## Finding the share of In replaced by Al that gives In3AsP2 (Cm) a target density

The target here is a density of 4.86 g/cm³ for In3AsP2 (Cm), accepted within 0.10 g/cm³. Runs at different values of the share of In replaced by Al are calculated with PBE in CP2K 2026.2 until one meets it. Calculations are possible at 0, 33.3, 50, 83.3 and 100 %. Settings in between these values are not covered.

A first run is made at 33.3 %. It gives 4.26 g/cm³. The result lies below the target. With only one run, the direction is not yet known, so the next run is placed at 83.3 %. It gives 3.20 g/cm³. A linear estimate from the last two results places the target near 5 %. The next run is therefore at 0 %, the closest setting available, and it gives 4.81 g/cm³. With this result inside the tolerance, the workflow stops, having used three runs in total.